The task is to find, among 13 crystals of space group Imm2, a crystal whose band gap is 3.777 eV within 0.200 eV. I run HSE06 in the unnamed plane-wave code for one candidate after another. The crystal structures come from an earlier relaxation with PBEsol.

The mean atomic mass is known for all candidates. The table below shows it.

| candidate | mean atomic mass (u) |
|---|---|
| In2BP3 | 56 |
| TiTaNbC3 | 60 |
| Hf2Ti2TaN5 | 70 |
| YSc2In3N6 | 51 |
| SiGeSnPbO8 | 46 |
| Si2GeSnO8 | 31 |
| SiGeSnCO8 | 30 |
| KLaCrO3 | 46 |
| MnCoSn2 | 88 |
| AlGa2N3 | 35 |
| Zn2GeO3 | 42 |
| KCrSbO3 | 43 |
| TiTaWC3 | 75 |

I choose the candidates using a trend from earlier results: among crystals of space group Imm2, the band gap is mostly smaller where the mean atomic mass is higher.

My first calculation is for Si2GeSnO8, which gives 4.587 eV.

The result is above the target. I therefore choose Zn2GeO3, with a higher mean atomic mass of 42 u, and get 1.639 eV.

From a linear estimate through the last two results, I expect the target near a mean atomic mass of 34 u. The closest remaining candidate is AlGa2N3, at 35 u. It yields 3.755 eV.

So this crystal is the one I wanted, and I stop here.